Question: which of 9 single layers has an ionisation energy of 8.0 eV, within 0.1 eV? Method: PBEsol in Quantum ESPRESSO 7.5, one candidate per run.

Below is the band gap for every candidate. These values were calculated earlier.

```
candidate  band gap (eV)
Ta2MoS6            0.211
Bi2S2O             1.872
Sn4TeSeS2          0.809
PtS2               1.778
SnPb3I8            2.084
HfO2               4.989
HgBr2              2.114
Zr3Cl4F2           1.127
Sc2ZnSe4           0.992
```

Among single layers, those with a larger band gap mostly have a higher ionisation energy. The search uses this as a guide.

The first run is for PtS2. Its ionisation energy is 6.3 eV.

This is too low. A crystal with a larger band gap is next: HfO2, with 4.989 eV. It gives 8.0 eV.

The crystal meets the target. No further candidates are needed.